# Selecting one of the crystals of three elements by its Debye temperature

The question is which of 11 crystals of three elements has a Debye temperature of 255.05 K, within 6.00 K. The Debye temperature was calculated for one candidate at a time, with EAM in LAMMPS.

Earlier calculations provide the mean nearest-neighbour distance for every candidate, as shown in the following table.

```
candidate  structure  mean nearest-neighbour distance (Å)
CoNiPt2       I4/mmm                                2.603
Zr2TiAl       P4/mmm                                3.044
AlCuPt2        I-4m2                                2.697
Fe2CoPt        P-6m2                                2.505
Ti2TaW5       I4/mmm                                2.776
TiTaW6          Pmmm                                2.756
CoNiCu2         Pmm2                                2.502
NiCu3Pt2          Cm                                2.529
Fe4Co3Pd        Cmmm                                2.466
FePd2Pt         Pmmm                                2.651
Co4NiCu           Cm                                2.496
```

For crystals of three elements, previous results indicate that the mean nearest-neighbour distance and the Debye temperature tend to move in opposite directions: where the mean nearest-neighbour distance is larger, the Debye temperature is mostly lower. This informs the order of candidates.

The calculation for FePd2Pt, the first candidate, gives 300.89 K.

The value is too high. Moving to a larger mean nearest-neighbour distance, the next candidate was Ti2TaW5, with 2.776 Å, and it gave 355.10 K.

The rule of thumb failed for Ti2TaW5, whose result lies further from the target. Clearly the mean nearest-neighbour distance is not the only influence. Since the result is above the target, I chose a crystal with a larger mean nearest-neighbour distance, namely Zr2TiAl (3.044 Å), which gave 254.84 K.

That matches the target of 255.05 K, so this crystal is the one looked for.